### Finding the pressure that gives KScRu2O6 (P4/mmm) a chosen lattice parameter c

At which pressure does the lattice parameter c of KScRu2O6 (P4/mmm) come to 7.411 Å, within 0.005 Å? The following runs with PBEsol in VASP settle this. Runs are limited to 0, 3, 6 and 12 GPa, and no other setting can be chosen.

The search begins with a run at 0 GPa, which gives 7.422 Å.

The next run uses 3 GPa. It was chosen because the value so far is too high and because pressure usually shortens the lattice parameters. The result is 7.398 Å.

Since 0 GPa and 3 GPa are neighbours and their results enclose 7.411 Å without either being within the tolerance, no available setting satisfies the criterion. The closest result, 7.422 Å, comes from 0 GPa. A straight line drawn between the two results meets the target at about 1.4 GPa.